Looking for a formation energy of -1.4631 eV/atom within 0.1000 eV/atom among 15 crystals that contain zirconium, calculating one candidate at a time with PBE in CP2K.

The mean atomic mass of each candidate is already known:

```
candidate    structure  mean atomic mass (u)
ZrHfB2          P4/mmm                  72.8
Zr2HfTi2O10       R-3m                  41.1
ZrTi9Ge6          Amm2                  59.9
ZrHfTiGeO8          P2                  43.2
Zr2InFeCo         Cmmm                  82.4
BaSrZrNbO6       F-43m                  50.5
Zr2HfTiSi4          Pm                  65.1
ZrSiGe2          P-4m2                  66.1
Zr7N4O8            P-1                  43.3
ZrHfNb2N4         Pmm2                  63.9
ZrHf3            P-6m2                 156.7
Zr3Ti3WN7           Cm                  49.9
ZrHfNbNiSi4         Pm                  66.7
Zr2TiZn           R-3m                  73.9
Y2ZrZnO6        P2_1/c                  43.0
```

Among crystals that contain zirconium, a higher mean atomic mass mostly goes with a higher formation energy in earlier results. We use that to guide the choice.

We started with ZrHfB2. Its formation energy comes out at -0.4831 eV/atom.

Too high, so we chose BaSrZrNbO6, with a lower mean atomic mass of 50.5 u. It gives -3.0322 eV/atom.

From a straight line through the last two results, we'd want a mean atomic mass near 64.2 u. ZrHfNb2N4 comes nearest (63.9 u) and gives -1.4906 eV/atom.

That matches -1.4631 eV/atom within the tolerance, so this is our crystal.